Calculations with r2SCAN in the unnamed plane-wave code are used, one candidate at a time, to find which of 13 crystals of space group P4/nmm reaches a product of resistivity and mean free path of 6.84 ×10⁻¹⁶ Ω m², allowing 0.70 ×10⁻¹⁶ Ω m².

For each candidate the volume per atom is already known from earlier calculations, and these values are collected in the following table.

```
candidate  volume per atom (Å³)
HfTiSi                    17.10
PdRu                      14.23
YTiGe                     21.00
TiTaSi                    16.52
TiVSi                     14.26
RhRu                      13.62
NbMo                      16.70
PtRu                      14.39
ZrTaN                     14.46
AlCu2                     13.28
TiCuW                     14.58
NiRu                      12.08
TaSiP                     15.08
```

Among crystals of space group P4/nmm, a larger volume per atom has generally gone together with a larger product of resistivity and mean free path in earlier results, which helps to decide which candidate to try. The crystal TiVSi comes first, and its product of resistivity and mean free path turns out to be 11.14 ×10⁻¹⁶ Ω m². As the result is too high, the search moves to a smaller volume per atom and takes AlCu2 (13.28 Å³), which comes out at 6.46 ×10⁻¹⁶ Ω m². This result lies within the tolerance, and the crystal is the one sought.